## CsAu3Se2 (P-3m1): finding the right biaxial strain in the (10-10) plane for a target mean nearest-neighbour distance

So for CsAu3Se2 (P-3m1), we're looking for the biaxial strain in the (10-10) plane where the mean nearest-neighbour distance comes out at 2.650 Å, within 0.001 Å. The runs are PBEsol, done in the unnamed code. We can't pick any setting we like. We can run at -2.25, -1.5, -0.75 and 0 %, and only there.

First run: 0 %. Result: 2.655 Å. The last value was too high. We know stretching a crystal usually moves its atoms apart. That tells us the side to search. -0.75 % is next, and it gives 2.652 Å. The straight line through the last two results reaches the target near -1.25 %. So next is -1.5 %, the closest we have. That gives 2.650 Å. Close enough to 2.650 Å. We can stop.

Let's put all the runs in one table, first to last.

```json
[
  {"strain (%)": 0, "mean nearest-neighbour distance (Å)": 2.655},
  {"strain (%)": -0.75, "mean nearest-neighbour distance (Å)": 2.652},
  {"strain (%)": -1.5, "mean nearest-neighbour distance (Å)": 2.650}
]
```